### W3MoSe5S3 (Cm): finding the biaxial strain in the (100) plane that gives a wanted strain normal to the plane

This entry tracks a search for the biaxial strain in the (100) plane that brings the strain normal to the plane of W3MoSe5S3 (Cm) to −0.500 %, within 0.050 %, using GFN1-xTB calculations in tblite. Calculations are available only at the following settings: -1.6, -0.8, +0.8 and +1.6 %.

The first run, at −1.6 %, gives 0.451 %. The value so far is too high. Since a crystal that is stretched in a plane usually gets thinner across it, the next setting to try is +0.8 %, which gives −0.225 %. From the last two runs, a linear estimate places the target at about +1.78 %. At +1.6 %, the closest available setting, the result is −0.468 %. That is close enough to the target of −0.500 %, and the search ends.